### Locating the pressure at which CdSe (wurtzite) attains a target lattice parameter c

At which pressure does the lattice parameter c of CdSe (wurtzite) come to 6.9919 Å, within 0.0100 Å? This question is addressed by r2SCAN calculations performed with GPAW 26.7.0. Runs are available exclusively at 0, 2, 4, 6 and 8 GPa, and no intermediate settings were examined.

At 4 GPa, the first run returns 6.9258 Å. The present value is too low. Because pressure usually shortens the lattice parameters, the appropriate next setting is 2 GPa, and this yields 6.9920 Å. The target is reproduced within the tolerance, and the search terminates at this point.